We want the share of Si replaced by Sn at which SiGe (zinc blende) has a density of 5.019 g/cm³. A deviation of up to 0.070 g/cm³ is acceptable. The calculations use PBE in VASP. The calculations are limited to the settings 0, 25, 50, 75 and 100 %.

Step 1: run at 100 %. The value is 5.297 g/cm³. The first setting lies at the end of the range. Its value is too high. So the search continues on the one side that is left, with 50 %. This gives 4.728 g/cm³. We draw a straight line through the last two results. It meets the target near 76 %. We run at 75 %, the closest setting, and get 5.050 g/cm³. This is within the tolerance. The search ends here.